Determining the biaxial strain in the (001) plane that yields a target density in In2Pt8Te (P4/mmm)

Calculations with PBEsol in VASP 6.6.1 are used to find the biaxial strain in the (001) plane at which the density of In2Pt8Te (P4/mmm) matches 17.345 g/cm³, with a tolerance of 0.030 g/cm³. Runs were possible at -4.5, -3, -1.5 and 0 % only, and the discussion below is confined to these settings.

The first calculation, at 0 %, gives 17.185 g/cm³. At -3 %, the calculation gives 17.507 g/cm³. This setting was selected because the preceding value was too low and because stretching a crystal usually lowers its density. A straight line through the last two results reaches the target at about -1.5 %. The nearest available setting is -1.5 %, which gives 17.341 g/cm³. The deviation from the target is within the tolerance. The search is accordingly complete after three runs.